### Films with (10-11) faces: screening by minimum direct gap

This entry searches 14 films with (10-11) faces for a minimum direct gap of 1.5 eV within 0.1 eV. Each candidate is calculated in turn with r2SCAN in VASP 6.6.1.

Known mean nearest-neighbour distance of the candidates, from earlier calculations:

```
candidate           crystal structure    film  mean nearest-neighbour distance (Å)
BeF2(10-11)                    P6_222  10.0 Å                               1.5012
GaSiO3(10-11)                   P-31m  10.1 Å                               1.7612
La2SO2(10-11)                   P-3m1   9.3 Å                               2.4899
La2O3(10-11)                    P-3m1  11.8 Å                               2.2904
BaCd2P2(10-11)                  P-3m1   6.9 Å                               2.7251
CdTiO3(10-11)                     R-3   4.3 Å                               1.8853
MgAl2C2(10-11)                  P-3m1  10.5 Å                               2.0719
CaZn2Sb2(10-11)                 P-3m1   6.8 Å                               2.7262
CaMg2Sb2(10-11)                 P-3m1  14.2 Å                               2.8772
LuInO3(10-11)                     R-3   9.2 Å                               2.1033
GeSb2Te2Se2(10-11)               R-3m  10.6 Å                               2.7111
B(10-11)                         R-3m   4.0 Å                               1.6798
CaZn2P2(10-11)                  P-3m1  12.3 Å                               2.4762
TiO2(10-11)                    P6_222   3.9 Å                               1.8708
```

The candidates are films with (10-11) faces. Earlier results for films with (10-11) faces indicate that a larger mean nearest-neighbour distance mostly comes with a smaller minimum direct gap, and this guides which candidate is tried.

1. BeF2(10-11) comes first and gives 7.1 eV.
2. This is too high, so a crystal with a larger mean nearest-neighbour distance is next: CaMg2Sb2(10-11), with 2.8772 Å. It gives 1.3 eV.
3. By linear estimate from the last two results, the target lies near a mean nearest-neighbour distance of 2.8298 Å. The closest remaining candidate, CaZn2Sb2(10-11) at 2.7262 Å, gives 1.1 eV.
4. CaZn2Sb2(10-11) goes against the expected trend and lands further from the target. The mean nearest-neighbour distance alone does not decide, and the search goes on. The next candidate, GeSb2Te2Se2(10-11), has a smaller mean nearest-neighbour distance of 2.7111 Å and gives 0.2 eV.
5. Contrary to the rule of thumb, GeSb2Te2Se2(10-11) moves the result away from the target, which shows that the mean nearest-neighbour distance is not the only factor. The search continues. The next candidate, CaZn2P2(10-11), has a smaller mean nearest-neighbour distance of 2.4762 Å and gives 1.3 eV.
6. Below target, so a smaller mean nearest-neighbour distance is needed. La2O3(10-11), at 2.2904 Å, gives 1.5 eV.

This crystal is the one that was looked for. No further candidates are checked.